## Target density for Ta2GeSnC2 (P3m1), varying the biaxial strain in the (0001) plane

The question is at which biaxial strain in the (0001) plane the density of Ta2GeSnC2 (P3m1) comes to 9.394 g/cm³, within 0.010 g/cm³. It is settled by MACE-MPA-0 calculations run in MACE 0.3.16. Possible settings: -1, -0.5, 0, +0.5 and +1 % only.

Starting at 0 %: 9.494 g/cm³. Current result too high, and stretching a crystal usually lowers its density, so the search moves to +1 %. Result: 9.390 g/cm³. That meets the target of 9.394 g/cm³: +1 % gives 9.390 g/cm³. An interpolation between runs puts exactly 9.394 g/cm³ at about +0.962 %.